**Matching a chosen ionisation energy within films with (11-20) faces that contain phosphorus**

An ionisation energy of 5.876 eV, to within 0.030 eV, is wanted from among 12 films with (11-20) faces that contain phosphorus. The ionisation energy is worked out in CP2K with PBE, one crystal at a time. The structures had been relaxed beforehand with PBEsol. From earlier calculations, the candidates have the following values of band gap.

```
candidate          crystal structure    film  band gap (eV)
Al2SbP(11-20)                   P3m1   8.2 Å           1.29
GaAlP2(11-20)                    R3m   7.7 Å           1.32
AlGaInP3(11-20)                 P3m1   5.9 Å           0.58
Al4GaSb2P3(11-20)                R3m   8.1 Å           0.87
AlInAsP(11-20)                   R3m   6.1 Å           0.54
Al2GaInP4(11-20)                 R3m   9.8 Å           1.04
AlGaPN(11-20)                   P3m1   7.0 Å           1.15
InBP2(11-20)                     R3m   3.6 Å           1.23
K4HgP2(11-20)                   R-3m  11.2 Å           0.63
Al2InAsP2(11-20)                P3m1   4.0 Å           2.08
Al2AsP(11-20)                   P3m1   3.9 Å           2.10
Al4InAs3P2(11-20)                R3m   4.0 Å           2.00
```

Earlier results for films with (11-20) faces that contain phosphorus show that those with a larger band gap mostly have a higher ionisation energy. This guides the choice here, though the rule is drawn from films with (11-20) faces that contain phosphorus only.

First candidate: Al4InAs3P2(11-20). It gives 5.819 eV.

Below the target, so the search moves to a larger band gap. Al2InAsP2(11-20), with 2.08 eV, gives 5.893 eV.

Having found the crystal that meets the target, the search stops after two runs.